A search among crystals of space group Pm-3m for a given maximum zone-centre phonon frequency without LO shift

The task is to find, among 13 crystals of space group Pm-3m, one with a maximum zone-centre phonon frequency without LO shift of 612.30 cm⁻¹ ± 10.00 cm⁻¹. Candidates are calculated one by one with PET-OMat-S in UPET 0.3.1. Earlier calculations provide the bulk modulus of every candidate. The table shows them.

| candidate | bulk modulus (GPa) |
|---|---|
| Ni3HgC | 189.53 |
| Cd4Te3S | 49.07 |
| ZnRu3N | 238.52 |
| Al3RhN | 177.37 |
| V4CN3 | 302.63 |
| Ru3GaC | 241.38 |
| Pd4C | 174.48 |
| Mg3NCl3 | 69.24 |
| Ca3GeAs | 32.68 |
| Zr3VC4 | 225.61 |
| La3InSi | 33.22 |
| TlMo3N | 222.02 |
| ZnCd3N | 56.00 |

The candidates are crystals of space group Pm-3m. In earlier results for such crystals, a higher bulk modulus mostly went with a higher maximum zone-centre phonon frequency without LO shift. This rule guides the search.

The first calculation, for Al3RhN, gives 583.14 cm⁻¹. Since this falls short of the target, the search moves to a higher bulk modulus. Ni3HgC has 189.53 GPa and gives 477.73 cm⁻¹. Ni3HgC moved the result the wrong way despite its bulk modulus. The bulk modulus does not decide everything. The search continues. Since the result is too low, V4CN3 is chosen next for its higher bulk modulus (302.63 GPa). Its calculation yields 608.65 cm⁻¹. This crystal meets the target of 612.30 cm⁻¹. The search stops here.